The aim is a mean nearest-neighbour distance of 2.1943 Å for SrSnO3 (I4/mcm), within 0.0040 Å, by changing the share of Sr replaced by Ba. Each setting was calculated with PBE, using the unnamed plane-wave code. Keep in mind that we can only run the calculations at 0, 25, 75 and 100 %, so the answer has to be one of those settings.

The first run, at 75 %, gives 2.2233 Å. That is too high, and one run alone does not tell which way to go, so the second run is at 100 %. It gives 2.2601 Å.

That was the wrong direction. On the other side, at 25 %, the value is 2.1966 Å. This result is within the tolerance, which ends the search.